### Search among crystals that contain sulfur for a target minimum direct gap

The question for this part of the work was which of 9 crystals that contain sulfur reaches a minimum direct gap of 1.35 eV, within 0.05 eV. We answered it with PBE calculations in VASP, one candidate after another.

As a starting point, the formation energy of each candidate, obtained in earlier calculations, is given in the table below.

| candidate | structure | formation energy (eV/atom) |
|---|---|---|
| Cd8Te6SeS | Pmm2 | -0.4857 |
| Zn2BeHgS4 | P3m1 | -0.6058 |
| Sr2SCl2 | Ibam | -2.2285 |
| Zn4TeS3 | Cm | -0.6602 |
| Ba2Ti2SO5 | Pmm2 | -2.7081 |
| Zn3Pb5SeS7 | P3m1 | -0.4844 |
| GeSnSb4S8 | Cm | -0.2003 |
| Cd2HgS3 | P3m1 | -0.4622 |
| Mg6HgS7 | R-3m | -1.1955 |

Within crystals that contain sulfur, earlier results show the formation energy and the minimum direct gap moving in opposite directions for the most part, with a higher formation energy mostly meaning a smaller minimum direct gap, and this informed the order of the search.

A first calculation, for Cd8Te6SeS, yielded a minimum direct gap of 0.46 eV.

As that fell short of the target, Mg6HgS7 followed, a crystal with a lower formation energy (-1.1955 eV/atom), and it gave 1.32 eV.

This is the crystal that was sought, so the search ended here after two runs.